Calculations with PBEsol in Quantum ESPRESSO are used to find, among 12 crystals of space group P4mm, a crystal with a formation energy of -0.56 eV/atom, within 0.10 eV/atom. The candidates are treated one at a time. The mean atomic mass of each candidate is already known and is listed in the following table.

```
candidate    mean atomic mass (u)
ZnAlIn                         69
WTeO6                          51
SrTaNO2                        63
ZnCo3Au3Pd                    117
KNaMg2As2                      43
ZrMnCu2                        68
HfTaNbRu3                     126
Ni3PdPt2Si6                    70
Co3Au3Ru2                     121
NaNbO3                         33
MnFeNi3Pd3                     76
PbTiO3                         61
```

For crystals of space group P4mm, previous results suggest that the mean atomic mass and the formation energy tend to rise together: those with a higher mean atomic mass mostly have a higher formation energy. This serves as a guide in the present search. Starting with HfTaNbRu3, the calculated formation energy is -0.41 eV/atom. The result is above the target, which points to a crystal with a lower mean atomic mass. For Co3Au3Ru2, with a mean atomic mass of 121 u, the value obtained is 0.33 eV/atom. With Co3Au3Ru2, the result diverged from the target in spite of the rule of thumb, which suggests that more than the mean atomic mass is involved. Since the result exceeds the target, the next candidate is chosen with a lower mean atomic mass. This is MnFeNi3Pd3, with a mean atomic mass of 76 u, and its calculation yields -0.11 eV/atom. This value is too high, so a crystal with a lower mean atomic mass is considered next: SrTaNO2, whose mean atomic mass is 63 u. It gives -2.49 eV/atom. The straight line defined by the last two results reaches the target at a mean atomic mass of approximately 74 u. The next calculation is therefore made for Ni3PdPt2Si6, whose mean atomic mass of 70 u is closest, and gives -0.55 eV/atom. The deviation from the target lies within the tolerance. This crystal is accordingly the one sought, found after five runs.